## Search over share of Sc replaced by Al for a prescribed mean nearest-neighbour distance in ScN (rock salt)

Target: a mean nearest-neighbour distance of 2.0067 Å (tolerance 0.0100 Å) for ScN (rock salt), adjusted through the share of Sc replaced by Al. Method: LDA, CP2K. Within this data set, the setting takes the values 0, 25, 50, 75 and 100 % only.

The initial calculation at 50 % yields 2.1278 Å. Too high. With only one run, the direction is unknown, so 0 % was tried next. The result is 2.2154 Å. The direction of the last step was wrong. Reversing it, the run at 100 % gives 2.0018 Å. This meets the target within the tolerance, so the search terminates. Exactly 2.0067 Å is expected at about 98.1 %, as interpolated between the runs.